Question: which of 10 crystals that contain aluminium has a band gap of 1.109 eV, within 0.100 eV? Band gap was calculated one candidate at a time with BLYP in VASP. The input structures are PBE-relaxed.

The mean atomic mass of each candidate is already known:

| candidate | mean atomic mass (u) |
|---|---|
| YAl10InN12 (P-1) | 26.73 |
| Al2GaInSe6 (R3) | 71.23 |
| AlAs (zinc blende) | 50.95 |
| LaYAl2O6 (P4/mmm) | 37.78 |
| Al5InN6 (C2/m) | 27.81 |
| Al2GaAs3 (I-4m2) | 58.08 |
| GaAlN2 (P3m1) | 31.18 |
| AlGa6Sb7 (R3) | 92.69 |
| Al2Ga2AsPN2 (Pm) | 40.91 |
| AlGaAsN (Pmm2) | 46.41 |

Previous results for crystals that contain aluminium say that a higher mean atomic mass mostly means a smaller band gap, at least within this group. The search relies on that.

The first run, for AlGa6Sb7, gives 0.000 eV. The result is too low. Al2GaAs3, whose mean atomic mass is 58.08 u and so lower, gives 1.060 eV. This crystal meets the target within the tolerance. Total: two runs.